Calculations with MACE-MPA-0, run in MACE 0.3.16, are used here to find the strain along [001] under uniaxial stress that brings the volume per atom of MgZnO2 (C2/m) to 9.87 Å³ within 0.01 Å³. Runs are possible at -1, 0, +1 and +2 %, and at no other settings.

To begin with, a calculation at +1 % yields 9.96 Å³.

The result so far is too high, and physics points the way: stretching a crystal usually gives it more volume. Moving accordingly to -1 % gives 9.87 Å³.

That meets the target within the tolerance, so no further runs are needed.